## Locating a crystal with a given electron affinity among films that contain oxygen

The task is to find, among 12 films that contain oxygen, one with an electron affinity of 6.9 eV within 0.1 eV. Candidates are calculated one after another using SCAN in VASP 6.6.1. Each crystal structure was first relaxed with r2SCAN, and the calculations were then performed on the relaxed structures.

Earlier calculations have already provided the band gap for all the candidates, which are listed here.

```
candidate	crystal structure	film	band gap (eV)
HfGeO4(10-10)	P6_3mc	5.2 Å	1.49
Ag2SO4(010)	Fddd	14.2 Å	1.59
PbO2(001)	rutile	3.4 Å	1.42
ScInO3(0001)	R-3	19.1 Å	3.43
Ta2O5(001)	C2/c	5.4 Å	3.10
V2CdO6(010)	C2/m	3.6 Å	2.87
ZrHfTi2O8(010)	Imm2	10.1 Å	2.10
TaAlO4(001)	P2/c	4.9 Å	3.12
NaSbO2(110)	C2/c	9.2 Å	2.16
YNbO4(001)	P2/c	10.5 Å	3.88
BaTeO3(001)	P2_1/m	20.3 Å	3.03
SiO2(110)	C222_1	4.4 Å	6.34
```

Earlier results for films that contain oxygen show that those with a larger band gap mostly have a smaller electron affinity, and we use this to guide the choice.

First, BaTeO3(001) is calculated, giving an electron affinity of 2.3 eV.

This is too low, so the next candidate should have a smaller band gap: HfGeO4(10-10), with 1.49 eV. It gives 4.4 eV.

Since the value is too low, we try PbO2(001), whose band gap is smaller at 1.42 eV. The result is 6.8 eV.

This crystal meets the requirement, so no further candidates need to be checked.